## Finding the biaxial strain in the (001) plane that gives Fe3CoNi2 (C2/m) the wanted volume per atom

For Fe3CoNi2 (C2/m), we want the biaxial strain in the (001) plane at which its volume per atom equals 11.58 Å³ within 0.01 Å³. Runs with SevenNet-0 in SevenNet settle this. Only the settings 0, +1, +2 and +3 % were available for the calculations.

At 0 %, the first calculation gives 11.34 Å³. The value so far is too low. Since stretching a crystal usually gives it more volume, the next setting should lie on the side that corrects this, so we try +1 %, which gives 11.43 Å³. A linear estimate from the last two runs puts the target near +2.7 %, so we run at +3 %, the closest setting available, and get 11.58 Å³. The result is within the tolerance, so the search is complete after three runs in total.